### Identifying a crystal with a specified density of states near the Fermi level among crystals of space group P6/mmm

We looked for a density of states near the Fermi level of 0.415 states/eV per atom, within 0.030 states/eV per atom, among 12 crystals of space group P6/mmm. One candidate at a time was calculated with vdW-DF-cx in SIESTA.

The mean atomic mass of each candidate is already known and is listed below.

| candidate | mean atomic mass (u) |
|---|---|
| MgB2 | 15.3 |
| LaPd5 | 111.8 |
| ScBe5 | 15.0 |
| ScPt5 | 170.1 |
| CaPd5 | 95.4 |
| YRu3Si2 | 74.7 |
| ZnBe5 | 18.4 |
| LuPt5 | 191.7 |
| TlPb2 | 206.3 |
| ZrBe5 | 22.7 |
| TlBi2 | 207.4 |
| VB2 | 24.2 |

Earlier results for crystals of space group P6/mmm show that those with a higher mean atomic mass mostly have a higher density of states near the Fermi level. This trend guides the choice of candidates.

The first candidate was TlBi2, with a density of states near the Fermi level of 0.488 states/eV per atom. The value was too high. The next candidate, LuPt5, has a lower mean atomic mass of 191.7 u, and it gave 0.745 states/eV per atom. The value for LuPt5 moved away from the target, which the rule of thumb did not predict. Other factors besides the mean atomic mass are involved. With the result above the target, we turned to CaPd5, whose mean atomic mass of 95.4 u is lower. It yielded 0.880 states/eV per atom. The result for CaPd5 moved away from the target, against the rule of thumb. So the mean atomic mass is not all that counts. Since the value was above the target, we chose a crystal with a lower mean atomic mass. The choice was ScBe5, at 15.0 u, which gave 0.259 states/eV per atom. A straight line through the last two results puts the target at a mean atomic mass of about 35.2 u. Of the remaining candidates, VB2 comes nearest, at 24.2 u, and it gave 0.399 states/eV per atom. It is therefore the crystal that was looked for. The search required five runs.